Here 13 crystals that contain niobium are checked one at a time for a transverse speed of sound of 4.5 km/s, to within 0.1 km/s, using PBEsol in the unnamed plane-wave code.

The table below gives the mean atomic mass of each candidate, which is known beforehand.

| candidate | mean atomic mass (u) |
|---|---|
| NbMo3 (P2/m) | 95.2 |
| Zr2NbCN2 (I4mm) | 52.6 |
| TaNbC2 (P-6) | 74.5 |
| TaNbW2Si8 (P-1) | 72.2 |
| MgNbPt2 (P4/mmm) | 126.8 |
| TiNbWSi6 (P2) | 54.8 |
| ZrTaNbSi6 (P2) | 59.3 |
| Nb2F (Fmmm) | 68.3 |
| NbRuN (P4/nmm) | 69.3 |
| NbPdSi (P-62m) | 75.8 |
| Nb2Ni (I4/mcm) | 81.5 |
| Ta2Nb4C3 (P-3m1) | 85.5 |
| NbW4Mo (C2/m) | 154.0 |

Earlier results for crystals that contain niobium show that those with a higher mean atomic mass mostly have a lower transverse speed of sound. We use this to choose the next candidate. First up is TaNbC2, with a transverse speed of sound of 2.9 km/s. That is too low, so next is a crystal with a lower mean atomic mass. This is Zr2NbCN2, at 52.6 u, and it gives 4.7 km/s. By a linear estimate, the target needs a mean atomic mass of about 55.0 u. Among the remaining crystals, TiNbWSi6 is closest at 54.8 u. Its result is 4.8 km/s. This time the mean atomic mass misled, and the result for TiNbWSi6 moved away from the target. The search goes on. Since the result is too high, we turn to Nb2F, which has a higher mean atomic mass (68.3 u). It gives 2.8 km/s. The linear estimate is a mean atomic mass of about 56.8 u. ZrTaNbSi6, whose mean atomic mass is 59.3 u, comes nearest and gives 4.6 km/s. This is the crystal we were looking for, so the search stops here.